**Matching a target lattice parameter a within crystals of space group R-3**

Among 8 crystals of space group R-3, the aim is to find one whose lattice parameter a is 5.7476 Å, within 0.0300 Å. Each candidate is calculated in turn with optPBE-vdW using VASP. For each candidate, the mean atomic mass is already known:

```
candidate  mean atomic mass (u)
CaLa2MnO6                 46.88
CdGeO3                    46.61
La2MnNiO6                 48.74
La2MnCdO6                 54.12
Ca2ScBiO6                 43.01
Sr2ScBiO6                 52.52
PdSnH6                    28.90
Ba2ScBiO6                 62.46
```

The choice is guided by a trend seen in earlier results for crystals of space group R-3: those with a higher mean atomic mass mostly show a larger lattice parameter a.

1. For the first candidate, La2MnCdO6, the result is 5.8518 Å.
2. Since the value is too high, the search turns to a lower mean atomic mass, choosing Sr2ScBiO6 (52.52 u). It gives 5.9096 Å.
3. Contrary to the rule of thumb, Sr2ScBiO6 took the value further from the target. The mean atomic mass is evidently not the only factor, and the search goes on. Since the value is too high, the search turns to a lower mean atomic mass, choosing CaLa2MnO6 (46.88 u). It gives 5.8366 Å.
4. By a linear estimate from the last two results, the target lies near a mean atomic mass of 40.00 u. The closest remaining candidate is Ca2ScBiO6 (43.01 u), which gives 5.7680 Å.

With this result the target is met, and the search among the crystals is complete.